# Finding the share of Sn replaced by Ge that gives CdSnAs2 (I-42d) a chosen density

Problem: find the share of Sn replaced by Ge for which the calculated density of CdSnAs2 (I-42d) lies within 0.01 g/cm³ of 5.56 g/cm³. Method: PBEsol, in GPAW. Only the following settings are available for runs: 0, 25, 50, 75 and 100 %.

The run at 50 % comes first and gives 5.63 g/cm³. We are above the target and do not yet know in which direction the value falls, so a second run is made at 75 %. It yields 5.59 g/cm³. If the value changes linearly, the target lies at about 94 %. So we take 100 %, the nearest setting, and find 5.56 g/cm³. Since this is within the tolerance, the search is finished after three runs.